Target for Al2Ge2Te5 (P-3m1): a density of 6.12 g/cm³, within 0.02 g/cm³. I change the biaxial strain in the (0001) plane and calculate each setting with LDA in CP2K 2026.2. Runs are possible at -2.4, -1.2, 0, +1.2 and +2.4 % and at no other setting.

The first run, at 0 %, gives 5.94 g/cm³.

So far the result is too low. I know that stretching a crystal usually lowers its density, so the next setting to try was -2.4 %. It gave 6.12 g/cm³. This is within tolerance, so the search ends after two runs.